A search was made among 9 crystals of space group P4/mmm that contain ruthenium for an elastic constant C13 of 238.5 GPa, within 4.0 GPa, with each candidate calculated in turn using PBEsol in the unnamed code.

For each candidate, the formation energy obtained in earlier calculations is listed in the table that follows.

| candidate | formation energy (eV/atom) |
|---|---|
| TaRhRu2 | −0.330 |
| TaAl2Ru3 | −0.650 |
| Ta2NbRu3 | −0.273 |
| Ru2WMo | 0.061 |
| AlRu2Mo | −0.264 |
| Al2CuRu3 | −0.238 |
| AlRu3Mo2 | −0.180 |
| TaNbRu2 | −0.260 |
| Al2CuRu | −0.511 |

Earlier results for crystals of space group P4/mmm that contain ruthenium showed that those with a higher formation energy mostly had a higher elastic constant C13, and this guided the choice of candidates. The first calculation, for Al2CuRu, yielded 125.3 GPa. As the value fell short of the target, the next candidate was Ru2WMo, whose formation energy was higher at 0.061 eV/atom. The result was 261.1 GPa. As the value exceeded the target, the next candidate was AlRu3Mo2, whose formation energy was lower at −0.180 eV/atom. The result was 239.3 GPa. With this result the search was complete, as the crystal met the target.